# Search over strain along [001] under uniaxial stress for a target volume per atom of Mg2SeS (P-4m2)

Calculations with SevenNet-l3i5 in SevenNet are used to find the strain along [001] under uniaxial stress at which the volume per atom of Mg2SeS (P-4m2) comes to 25.06 Å³, within 0.01 Å³. Calculations can be carried out only at the following settings: -1.6, -0.8, 0, +0.8 and +1.6 %.

A first run was made at 0 %, giving 24.98 Å³. With the value so far being too low, the search is moved towards +1.6 %, because stretching a crystal usually gives it more volume. This run gives 25.06 Å³. The value is accepted, since it falls within the tolerance of the target. The search ends after two runs.